# Screening of crystals of two elements with respect to mean nearest-neighbour distance

Among 10 crystals of two elements, the one with a mean nearest-neighbour distance of 2.4050 Å, within 0.0300 Å, was sought. The mean nearest-neighbour distance was calculated for one candidate at a time at the HSE06+D3(BJ) level with the unnamed code.

Values of the mean atomic mass, available for all candidates beforehand, are collected below.

| candidate | structure | mean atomic mass (u) |
|---|---|---|
| V2O5 | P2_1/m | 26.0 |
| H5C7 | P2_1 | 7.4 |
| ZnO | rock salt | 40.7 |
| SnS2 | P4_2/nmc | 60.9 |
| GaSe | R3m | 74.3 |
| Te2S | Fmmm | 95.8 |
| GeS2 | P4_2/nmc | 45.6 |
| SiS2 | P4_2/nmc | 30.7 |
| NbO2 | R3m | 41.6 |
| HgSe | P3_221 | 139.8 |

For crystals of two elements, earlier results indicate that the mean nearest-neighbour distance is mostly larger when the mean atomic mass is higher. This relation was applied in selecting the candidates. For V2O5, the first candidate, the mean nearest-neighbour distance was calculated as 1.6702 Å. Since the value fell short of the target, Te2S, with a higher mean atomic mass of 95.8 u, was calculated next, yielding 2.7018 Å. A straight line through the last two results put the target at a mean atomic mass of about 75.7 u. Of the candidates left, GaSe came nearest, at 74.3 u, and gave 2.4364 Å. Fitting a straight line to the last two results pointed to a mean atomic mass of about 71.8 u. Next was SnS2, with 60.9 u, the nearest available. Result: 2.3974 Å. With this value, the crystal sought was found, and no further candidates were examined.